# SiSn (zinc blende): setting the ionisation energy by thickness of a hydrogen-capped film with (110) faces

Search log for SiSn (zinc blende): which thickness of a hydrogen-capped film with (110) faces gives an ionisation energy of 4.60 eV, with a tolerance of 0.02 eV? Each point is an RPBE calculation in GPAW 26.7.0. No relaxation was part of these runs. The structures had already been relaxed with PBE. Of all possible settings, only 4.3, 6.4, 8.6 and 10.7 Å can be used in a run.

Starting point 8.6 Å yields 4.49 eV.

That is too low, and one run does not show which way to move, so a second run goes at 6.4 Å. It gives 4.61 eV. Close enough to 4.60 eV. Done after two runs.